The exercise asked at which share of P replaced by Sb the lattice parameter c of ZnSnP2 (I-42d) reached 12.43 Å, within 0.07 Å. Calculations with PET-OMAD-S in UPET were used to answer it. Only 0, 25, 50, 75 and 100 % were open to calculation, so the answer had to be chosen from among these values.

We began at 0 % and obtained 11.29 Å. With the first run at the end of the available range and its result too low, every remaining candidate lay on one side. We took 50 % next and obtained 11.80 Å.

The result had moved towards the target without reaching it, so 75 % was tried next, with 12.23 Å as the result. Moving the right way but not far enough, we took a further step to 100 %. It gave 12.60 Å. The search stopped at the neighbouring settings 75 % and 100 %. Their results enclosed the target of 12.43 Å, yet neither came within the tolerance. Of the two, 100 % came closer, giving 12.60 Å. Interpolating in a straight line gave an estimate of about 89 %.